The task is to find the strain along [001] under uniaxial stress at which the transverse strain of BaFe2As2 (I4/mmm) reaches -0.335 %, within 0.050 %. We answer this with PBEsol calculations in VASP. Runs can only be done at the following settings: -1.6, -0.8, +0.8 and +1.6 %.

At -0.8 %, our first calculation gives 0.236 %. We know that a crystal that is stretched in one direction usually shrinks across it. With the current value too high, that points towards +0.8 %, and the run there gives -0.244 %. Since the last step went the right way without reaching the target, we try +1.6 %, further on, which gives -0.481 %. Here the search runs out of settings. -0.335 % lies between what +0.8 % and +1.6 % give, but both results are outside the tolerance. The nearer one comes from +0.8 %, with -0.244 %. A straight line between the two results suggests about +1.11 % as the setting that would reach the target.

To keep track of what was done, the runs are summarised here in the order they were made.

\begin{tabular}{lr}
\hline
strain (\%) & transverse strain (\%) \\
\hline
-0.8 & 0.236 \\
0.8 & -0.244 \\
1.6 & -0.481 \\
\hline
\end{tabular}